For NbP (I4_1md), the biaxial strain in the (100) plane is sought that gives a volume per atom of 16.26 Å³, with a tolerance of 0.02 Å³. All runs use PET-MAD-S 1.6 in UPET. Calculations can be carried out at the following settings only: -0.75, 0, +0.75 and +1.5 %.

The first run is made at 0 % and gives 15.99 Å³. At this stage the result is too low, and stretching a crystal usually gives it more volume. Setting +0.75 % is therefore run next. It gives 16.13 Å³. Drawing a straight line through the two latest results puts the target near +1.45 %, so the next run is at +1.5 %. It gives 16.27 Å³. The result agrees with the target of 16.26 Å³ to within the tolerance, so the search is complete after three runs.